Which of the crystals that contain iridium has the wanted formation energy

Which of 13 crystals that contain iridium has a formation energy of -0.3134 eV/atom, within 0.0400 eV/atom? The formation energy is calculated for one candidate at a time with PET-OMat-S in UPET. From earlier calculations, the volume per atom of every candidate is already known:

```json
[
  {"candidate": "Ni2Ir4Ge3", "structure": "Amm2", "volume per atom (Å³)": 13.96},
  {"candidate": "Pt3IrSi4", "structure": "Cm", "volume per atom (Å³)": 15.06},
  {"candidate": "Mn2PdIr", "structure": "P4/mmm", "volume per atom (Å³)": 14.66},
  {"candidate": "Al3NiAgIr", "structure": "P4mm", "volume per atom (Å³)": 14.12},
  {"candidate": "La2Ir2I", "structure": "P6_3/mmc", "volume per atom (Å³)": 29.50},
  {"candidate": "Co9Rh2Ir", "structure": "P-62m", "volume per atom (Å³)": 11.91},
  {"candidate": "SmScIr4", "structure": "F-43m", "volume per atom (Å³)": 17.80},
  {"candidate": "TiVIrMo", "structure": "F-43m", "volume per atom (Å³)": 14.63},
  {"candidate": "Nb3Ir", "structure": "Pm-3n", "volume per atom (Å³)": 17.33},
  {"candidate": "CuIr", "structure": "WC type", "volume per atom (Å³)": 13.49},
  {"candidate": "Al5Ni2Cu2Ir", "structure": "Cm", "volume per atom (Å³)": 13.84},
  {"candidate": "AuIrS2", "structure": "R-3m", "volume per atom (Å³)": 19.64},
  {"candidate": "ZrTaIr2Si2", "structure": "Pmn2_1", "volume per atom (Å³)": 15.54}
]
```

The choice is guided by earlier results for crystals that contain iridium. In these, the crystals with a larger volume per atom mostly have a lower formation energy. We start with CuIr, which gives 0.1122 eV/atom. Too high. Following the rule of thumb, we pick AuIrS2, with a larger volume per atom of 19.64 Å³. The result is -0.3406 eV/atom. The result lies within the tolerance around the target, which makes this crystal the answer to the search.